We want the biaxial strain in the (001) plane at which Cr2TeO6 (P4_2/mnm) has a density of 5.63 g/cm³, with a tolerance of 0.01 g/cm³. Each run is a MACE-MPA-0 calculation in MACE 0.3.16. Runs can be done at -0.75, 0, +0.75 and +1.5 %, and at no other setting.

Starting at 0 %, the calculation gives 5.57 g/cm³. The next run uses -0.75 % and gives 5.63 g/cm³. This choice follows from two facts: the value so far is too low, and stretching a crystal usually lowers its density. This lies within the tolerance around the target, and the search is complete after two runs.